**Finding the biaxial strain in the (111) plane that gives Li2InNi (F-43m) a chosen volume per atom**

For Li2InNi (F-43m) we are looking for the biaxial strain in the (111) plane that gives a volume per atom of 14.59 Å³, with a tolerance of 0.05 Å³. The calculations use PBEsol in VASP. The settings we can run are -2.4, -1.2, 0, +1.2 and +2.4 %, and those are the only ones available to us.

First we try 0 %. The result is 14.33 Å³. Here the physics tells us where to go: stretching a crystal usually gives it more volume. Our value is too low, so we step to +2.4 % and get 14.87 Å³.

If we draw a straight line through the last two points, it hits the target near +1.2 %. So we run at +1.2 %, the closest available setting, and get 14.59 Å³. That is within the tolerance, and the search stops after three runs.

Laid out in order, the runs look like this.

```
strain (%)  volume per atom (Å³)
0                          14.33
2.4                        14.87
1.2                        14.59
```